This section traces a search for the biaxial strain in its plane at which the electron affinity of ZrHfS4 (single layer) equals 5.42 eV, within 0.01 eV, based on LDA calculations performed in Quantum ESPRESSO. The structures used here had previously been relaxed with PBEsol. Calculations are available only at the following settings: -1, 0, +1 and +2 %.

The first run, at 0 %, gives 5.51 eV. The value lies above the target. Since one run alone cannot show the direction, we try +2 % next and obtain 5.42 eV. This meets the target of 5.42 eV within the tolerance, which concludes the search after two runs.